# Search over strain along [100] under uniaxial stress for a target volume per atom in GaCuSe2 (I-42d)

At which strain along [100] under uniaxial stress does the volume per atom of GaCuSe2 (I-42d) come to 22.220 Å³, within 0.010 Å³? Calculations with HSE06 in the unnamed plane-wave code give the answer. Calculations are available only at the following settings: -1.6, -0.8, 0, +0.8 and +1.6 %.

The search begins with a run at 0 %. The result is 22.163 Å³. At this point the result is too low. It is known that stretching a crystal usually gives it more volume. The search therefore continues with +1.6 %, and the value becomes 22.267 Å³. The last two runs, joined by a straight line, point to about +0.88 %. The nearest available setting is +0.8 %. It gives 22.216 Å³. That is close enough to the target of 22.220 Å³, and the search ends after three runs.